Which share of Mg replaced by In gives Na2MgPb (P6_3/mmc) a volume per atom of 29.183 Å³, within 0.080 Å³? Calculations with PET-OMAD-S in UPET 0.3.1 will tell us. The runs available to us cover 0, 25, 50, 75 and 100 %, and nothing in between.

First we try 75 %, which gives 29.579 Å³. The result is too high. To find out which way to go, we need a second point, taken at 25 %, and it comes out at 28.820 Å³. A straight line through the last two runs hits the target at about 49 %. The nearest available setting is 50 %, and there we get 29.213 Å³. That is within the tolerance, so we stop.